A search over films that contain aluminium for a chosen electron affinity

Our goal is a crystal with an electron affinity of 3.783 eV, within 0.040 eV, among 8 films that contain aluminium. With revTPSS in VASP, we calculate one candidate at a time until we find one. The structures entering these calculations come from an earlier relaxation with r2SCAN. Earlier calculations already give the band gap for each candidate, as listed in the following table.

| candidate | crystal structure | film | band gap (eV) |
|---|---|---|---|
| AlInSbP(11-20) | R3m | 8.5 Å | 1.15 |
| AlGa2In2Sb5(11-20) | R3m | 9.0 Å | 0.76 |
| AlSiP3(001) | Pnma | 9.1 Å | 0.38 |
| Al2GaAs2P(010) | Imm2 | 11.9 Å | 1.12 |
| Al7As5P2(110) | – | 14 Å, P at the surface | 0.87 |
| Al2O3(001) | C2/m | 10.9 Å | 3.02 |
| AlN(10-10) | wurtzite | 16.2 Å | 2.91 |
| Al2InSb2As(010) | Cm | 8.7 Å | 0.94 |

The choice of candidates is guided by earlier results for films that contain aluminium, in which a larger band gap mostly comes with a smaller electron affinity. We start with Al7As5P2(110), whose electron affinity comes out as 4.536 eV. Because the value is above the target, we look for a larger band gap and take AlN(10-10) (2.91 eV). Its result is 2.704 eV. Since we are below the target, the next candidate should have a smaller band gap. We choose AlInSbP(11-20), whose band gap is 1.15 eV, and get 3.969 eV. The results collected so far, read together with the rule behind the search, place the band gap of the wanted crystal between 1.15 eV and 2.91 eV. Since no candidate that remains untried has a band gap in that interval, the search stops here. The nearest value came from AlInSbP(11-20), which gave 3.969 eV.